## Search over biaxial strain in the (0001) plane for the target mean nearest-neighbour distance of ZnO (wurtzite)

Objective: find the biaxial strain in the (0001) plane at which the mean nearest-neighbour distance of ZnO (wurtzite) reaches 2.009 Å, within 0.001 Å. Method: PBE calculations in VASP 6.6.1. The accessible settings are limited to -0.75, 0, +0.75 and +1.5 %.

Run 1 at 0 %: 2.003 Å. Value so far: too low. Known behaviour: stretching a crystal usually moves its atoms apart. Next setting: +0.75 %, result 2.009 Å. The run at +0.75 % gives 2.009 Å, which meets the target of 2.009 Å. Total: two runs.